Sought: the strain along [001] under uniaxial stress at which CaF2 (fluorite) has a volume per atom of 14.212 Å³, within 0.010 Å³. Calculations with revPBE+D3(BJ) in CP2K. The available settings are limited to 0, +1, +2 and +3 %.

The first run, at 0 %, gives 14.033 Å³.

+2 % comes next, because the value is too low and stretching a crystal usually gives it more volume. It yields 14.207 Å³. That matches 14.212 Å³ within tolerance, and the search stops here, after two runs.